Tuning the band gap of Al3NO3 (R-3m) by strain along [0001] under uniaxial stress

This protocol describes a search for the strain along [0001] under uniaxial stress at which the band gap of Al3NO3 (R-3m) equals 4.172 eV within 0.005 eV. All runs use AM05 in ABINIT. Before these calculations, all structures were relaxed with PBEsol. For this question, only the settings -1, 0, +1 and +2 % are open to us in the runs.

We begin with 0 %, which yields 4.160 eV.

The value is below the target. A single run does not show the direction, so we try +2 % next and obtain 4.083 eV.

The last step went the wrong way. We turn around and try -1 %, on the other side. It gives 4.174 eV.

The result is within the tolerance, which completes the search. In total we made three runs.